## Matching a required band gap among crystals of space group R3m that contain phosphorus

Which of 9 crystals of space group R3m that contain phosphorus has a band gap of 1.44 eV, within 0.05 eV? The band gap is calculated with SCAN in VASP 6.6.1, one candidate at a time. Before these calculations, the structures had been relaxed with r2SCAN.

The mean atomic mass of each candidate is already known:

| candidate | mean atomic mass (u) |
|---|---|
| K4BeAsP | 39 |
| AlGaAsP | 51 |
| Ga4In3As5P2 | 76 |
| AlGa4As2P3 | 55 |
| AlB4As2P3 | 31 |
| Al2GaIn2P5 | 51 |
| GaInAsP | 73 |
| GaSbAsP | 74 |
| In4Sb2PN | 93 |

The search is guided by a trend seen in earlier results for crystals of space group R3m that contain phosphorus: where the mean atomic mass is higher, the band gap is mostly smaller.

The first candidate is AlGaAsP, with a band gap of 1.56 eV. The value is too high. With a higher mean atomic mass of 55 u, AlGa4As2P3 is next and gives 1.44 eV. The result lies within the tolerance, so this crystal is the one sought. The search took two runs.